I went looking among 8 crystals of three elements for one with a refractive index of 2.44 (tolerance 0.03), running Quantum ESPRESSO with PBEsol on one candidate after another.

Here is the band gap for each candidate, taken from earlier calculations:

| candidate | structure | band gap (eV) |
|---|---|---|
| GeSnS4 | I-4 | 1.975 |
| NbCu3S4 | P-43m | 1.648 |
| BaZrO3 | cubic perovskite | 3.163 |
| Cs2IF | P4/mbm | 3.159 |
| NbCoSn | half-Heusler | 1.025 |
| K3Li5S4 | P-43m | 2.749 |
| Sr2TeSe | P4/mmm | 1.697 |
| CaAl2S4 | I-4 | 3.832 |

I chose with one rule in mind: for crystals of three elements, earlier results show the band gap and the refractive index mostly move in opposite directions, so a larger band gap points to a lower refractive index.

The first crystal I calculated was CaAl2S4, which gave 2.25.

Too low. Next I took Cs2IF, whose band gap is smaller (3.159 eV), and got 1.69.

Cs2IF went the wrong way, contrary to what I expected from its band gap. So band gap is only part of the picture, and I continued. As the last result was too low, the search moved to a smaller band gap and took K3Li5S4 (2.749 eV), giving 1.93.

A straight line through the last two results puts the target at a band gap of about 1.878 eV. Of the crystals left, GeSnS4 comes nearest (1.975 eV), and it gave 2.46.

So this is the crystal I was looking for, and I stopped after four runs.